Among 11 crystals that contain platinum, one is sought whose net spin moment per atom equals 2.219 μB to within 0.060 μB. Calculations with TPSS in VASP 6.6.1 are made for a single candidate at a time.

The candidates and their density of states near the Fermi level, as obtained in earlier calculations, are tabulated below.

| candidate | structure | DOS within 0.2 eV of the Fermi level (states/eV per atom) |
|---|---|---|
| CoNi4PdPt2 | Pmmm | 1.281 |
| MnCoNiPt | Pmmm | 1.218 |
| MnPt3 | Cu3Au type | 0.760 |
| MnFeCoPt | P4mm | 0.629 |
| Mn2CoPt | P4/mmm | 0.471 |
| MnGaPt2 | Heusler | 0.501 |
| NiPt2 | fluorite | 1.037 |
| MnNiPdPt | Pmmm | 0.783 |
| FeCoNi4Pt2 | Pmmm | 1.017 |
| Ni3Pt | Cu3Au type | 1.464 |
| MnCoPdPt | P4mm | 1.154 |

Among crystals that contain platinum, a higher density of states near the Fermi level has mostly gone with a smaller net spin moment per atom in earlier results. This trend is used to choose which candidate to try. The search starts with MnCoNiPt, which gives 1.350 μB. The value falls short of the target, so the next candidate should have a lower density of states near the Fermi level. MnPt3, at 0.760 states/eV per atom, gives 1.072 μB. MnPt3 does not follow the expected trend: its result is further from the target. The density of states near the Fermi level alone is therefore not a reliable guide, and the search carries on. Since the result is below the target, Mn2CoPt is chosen next for its lower density of states near the Fermi level of 0.471 states/eV per atom. Its result is 2.257 μB. With this the search is complete after three runs: this is the crystal required.